### A search over strain along [001] under uniaxial stress for a chosen density of SiGeO4 (Cmmm)

The aim was to find the strain along [001] under uniaxial stress at which the density of SiGeO4 (Cmmm) reached 5.267 g/cm³, within 0.005 g/cm³. This was done with PBEsol calculations in VASP 6.6.1. The calculations were restricted to the settings -2.4, -1.2, 0, +1.2 and +2.4 %, and no other values were accessible.

At 0 %, the first run gave 5.286 g/cm³. The value so far was too high. Since stretching a crystal usually lowers its density, the next run used +1.2 %, which gave 5.264 g/cm³. That value was close enough to 5.267 g/cm³, and no further runs were made. In total the search took two runs. Interpolating between the runs, exactly 5.267 g/cm³ would have been reached at about +1.04 %.